## Matching a wanted volume per atom among crystals that contain indium

This search runs through 11 crystals that contain indium, one PET-OMat-S calculation in UPET at a time, until a volume per atom of 24.84 Å³, within 0.80 Å³, turns up.

For each candidate, the table lists the mean atomic mass, which is known beforehand.

| candidate | structure | mean atomic mass (u) |
|---|---|---|
| ScGaIn2N4 | R-3m | 50.04 |
| AlIn2AsN2 | Pm | 59.93 |
| In3SbAsP | Cm | 95.35 |
| MnIn2Ni | P4/mmm | 85.82 |
| Sc5In2N7 | I4/mmm | 39.46 |
| In6AgAu | R-3m | 124.22 |
| In2TeS | R-3m | 97.32 |
| AlIn6Sb3As4 | R3m | 98.63 |
| InNiAu2 | Pmmm | 141.86 |
| La2InCu2 | P4/mbm | 103.95 |
| Ba2In2O5 | Ima2 | 64.92 |

Earlier results for crystals that contain indium show that those with a higher mean atomic mass mostly have a larger volume per atom as well. This trend guides the choice of candidates. For In6AgAu, the first candidate, the calculation returns 26.66 Å³. To bring the value down, we try La2InCu2, with a mean atomic mass of 103.95 u, which is lower. It returns 24.39 Å³. This crystal fits the target, and the search finishes after two runs.